Using PBE in VASP, we calculate the band gap of 8 crystals that contain gallium one by one until one reaches 0.77 eV within 0.10 eV.

Earlier calculations have already provided the mean nearest-neighbour distance of every candidate:

```json
[
  {"candidate": "YAlGa2O6 (R3)", "mean nearest-neighbour distance (Å)": 1.96},
  {"candidate": "LaGa2BiO6 (R32)", "mean nearest-neighbour distance (Å)": 2.08},
  {"candidate": "GaIn4Sb4P (Cm)", "mean nearest-neighbour distance (Å)": 2.69},
  {"candidate": "Zr2HfGa (Heusler)", "mean nearest-neighbour distance (Å)": 2.99},
  {"candidate": "ScGaAs2 (P3m1)", "mean nearest-neighbour distance (Å)": 2.54},
  {"candidate": "CrGa2Fe (P4/mmm)", "mean nearest-neighbour distance (Å)": 2.55},
  {"candidate": "Ga2In3Sb3As2 (Imm2)", "mean nearest-neighbour distance (Å)": 2.70},
  {"candidate": "AlGa7As5P3 (Cm)", "mean nearest-neighbour distance (Å)": 2.42}
]
```

The choice is guided by earlier results for crystals that contain gallium: there, a larger mean nearest-neighbour distance mostly means a smaller band gap.

We start with Zr2HfGa. Its band gap comes out as 0.00 eV. The value falls short, so we choose a smaller mean nearest-neighbour distance. Ga2In3Sb3As2, with 2.70 Å, gives 0.00 eV. The result is below the target, so the next candidate has a smaller mean nearest-neighbour distance. ScGaAs2, at 2.54 Å, gives 0.73 eV. The target of 0.77 eV is met, and the search ends with this crystal.